One candidate at a time, PET-MAD-S 1.6 calculations in UPET 0.3.1 give the bulk modulus of 12 crystals that contain aluminium until one reaches 182.68 GPa, within 5.00 GPa. Known from earlier calculations, the formation energy values of the candidates are as follows.

```
candidate,structure,formation energy (eV/atom)
Al6GaAs6N,Cm,-0.59
Al6GaAs7,R3m,-0.59
ZnAl3Ga4,Cm,0.04
Zn2AlCuS4,I-42m,-1.01
Al5GaIn2As8,I-4m2,-0.52
ScAlIn4As6,P3m1,-0.52
Ti4AlInC2,P-6m2,-0.82
Al4SbAs3,Amm2,-0.49
YAl4GaN6,Cm,-1.40
AlN,wurtzite,-1.65
TiTa5Al2C4,P3m1,-0.72
AlPd3Pb2,R-3m,-0.35
```

In earlier results on crystals that contain aluminium, formation energies and bulk moduli mostly move in opposite directions: a higher formation energy, a lower bulk modulus. That guides the choice. A first run on Zn2AlCuS4 returns a bulk modulus of 76.44 GPa. To bring the value up, the next candidate has a lower formation energy: AlN (−1.65 eV/atom). It returns 192.80 GPa. A straight line through the last two results puts the target at a formation energy of about −1.59 eV/atom. Closest among those left is YAl4GaN6 (−1.40 eV/atom), which gives 180.50 GPa. The search ends here, after three runs. This crystal is the one sought.